Matching a wanted ionisation energy among films that contain carbon

This section looks for one among 8 films that contain carbon with an ionisation energy of 5.2 eV, within 0.1 eV. Candidates are calculated one at a time with SCAN in VASP 6.6.1. These calculations start from structures relaxed with PBE.

For each candidate, the band gap is already known from earlier calculations. The following table gives these values.

```
candidate        crystal structure                    film  band gap (eV)
SiGe2C3(010)                    Cm                   6.4 Å            0.4
Cs2TeC2SN2(100)                  –  8 Å, Te at the surface            4.1
Si5Ge2C(100)                   I-4                  10.5 Å            0.5
SiC(11-20)                   P-6m2                  10.8 Å            0.8
CsCSN(100)                       –   8 Å, S at the surface            4.6
MgC2(001)                   I4/mmm                  14.1 Å            2.6
PbCO3(010)                    Pnma                  10.5 Å            3.8
SiC2(11-20)                   P3m1                   5.9 Å            0.5
```

Among films that contain carbon, the band gap and the ionisation energy mostly rise together. So a larger band gap points to a higher ionisation energy. This guides the next choice. The search starts with SiGe2C3(010). It gives 4.9 eV. This falls short of the target. The next crystal, SiC(11-20), has a larger band gap of 0.8 eV. Its result is 5.2 eV. This crystal is the one sought. The search took two runs.